### Strain along a shortest lattice vector under uniaxial stress that gives Sb2S3 (single layer) the wanted minimum direct gap

At which strain along a shortest lattice vector under uniaxial stress does the minimum direct gap of Sb2S3 (single layer) come to 0.93 eV? The answer is found by calculations with LDA in FLEUR. A deviation of up to 0.01 eV is accepted. PBEsol was used for an earlier relaxation of the crystal structures. Only the settings 0, +1.2, +2.4 and +4.8 % are available for runs.

The search starts at 0 %. The result is 0.96 eV.

The first run used the setting at one end of the range, and its value is too high. Only settings on one side of it remain. The next run uses +2.4 %. It gives 0.92 eV.

This value lies within the tolerance. The search is complete after two runs.